## Selection among crystals that contain tin by elastic constant C12

Problem: from 13 crystals that contain tin, find a crystal with an elastic constant C12 of 19 GPa (tolerance 4 GPa). The elastic constant C12 is computed with MACE-MPA-0 in MACE 0.3.16 for one candidate at a time.

The mean nearest-neighbour distance of each candidate is known from earlier calculations and is listed below.

```
candidate         structure  mean nearest-neighbour distance (Å)
Sn4SeS7                 R3m                               2.6051
Si7SnC8               F-43m                               1.9138
Si11Sn                 P3m1                               2.3958
MgCd2SnO4              P3m1                               2.1499
TiSnO3     cubic perovskite                               2.1351
TiSnN2                 R-3m                               2.2497
Ge3Sn3P8               R-3m                               2.4741
Cs2SnI6               Fm-3m                               3.2182
Ni2CuSn                P3m1                               2.5529
Fe3Mo3Sn2             P-6m2                               2.5603
CdSnP2                  R3m                               2.5250
BaSnSO2              P4/mmm                               2.3955
SiGe4Sn                P3m1                               2.4719
```

For crystals that contain tin, earlier results suggest that a larger mean nearest-neighbour distance usually comes with a lower elastic constant C12, so the choice follows that trend.

First, Cs2SnI6 is calculated, with an elastic constant C12 of 8 GPa.

The value is too low. Moving to a smaller mean nearest-neighbour distance, we calculate Sn4SeS7, whose mean nearest-neighbour distance is 2.6051 Å, and obtain 21 GPa.

Since this value is within the tolerance of the target, the crystal is the one sought, found after two runs.